We screened 11 crystals that contain hafnium for a phonon-limited resistivity at 300 K of 12.66 μΩ cm, within 1.00 μΩ cm, by calculating one candidate at a time with PBEsol in the unnamed plane-wave code. The Fermi velocity of each candidate, known from earlier calculations, is listed below.

| candidate | structure | mean Fermi velocity (×10⁵ m/s) |
|---|---|---|
| Hf2InC | R-3m | 6.2 |
| Hf2N | CdI2 type | 3.0 |
| HfNbC2 | R-3m | 6.5 |
| ZrHfC2 | R-3m | 5.8 |
| ZrHfSiB | P4/mmm | 6.8 |
| HfTiCO | P4/mmm | 6.3 |
| ZrHfCO | P4/mmm | 7.7 |
| HfTiC2 | R-3m | 5.7 |
| ZrHfC | R3m | 3.9 |
| Hf2PC | P-3m1 | 3.4 |
| HfTiCN | R3m | 6.7 |

Previous results on crystals that contain hafnium showed the Fermi velocity and the phonon-limited resistivity at 300 K mostly moving in opposite directions, those with a higher Fermi velocity having a lower phonon-limited resistivity at 300 K. This guided the search. The search started with ZrHfC and obtained 22.32 μΩ cm. The value lay above the target, and the search moved to a higher Fermi velocity. The candidate HfTiC2, with a Fermi velocity of 5.7 ×10⁵ m/s, gave 14.18 μΩ cm. This result was too high, so a crystal with a higher Fermi velocity was taken next: Hf2InC, with 6.2 ×10⁵ m/s, gave 12.31 μΩ cm. This crystal was therefore identified as the one sought, and the search ended after three runs.